Thickness of a film with (110) faces as a means of setting the minimum direct gap of InSb (zinc blende)

The aim is to identify the thickness of a film with (110) faces for which InSb (zinc blende) exhibits a minimum direct gap of 0.42 eV within 0.02 eV. The calculations employ LDA as implemented in VASP. All calculations were performed on structures previously relaxed at the PBE level. The set of settings at which runs were possible comprises 7, 9.4, 11.7 and 14.1 Å and no others.

The search starts at 14.1 Å and returns 0.32 eV. A result that is too low at the outermost setting leaves only one direction open. The subsequent run therefore used 9.4 Å, for which the value was 0.62 eV. The target is located between the runs at 9.4 Å and 14.1 Å. Accordingly, 11.7 Å is tried next and gives 0.41 eV. The result agrees with the target of 0.42 eV within the tolerance, which concludes the search.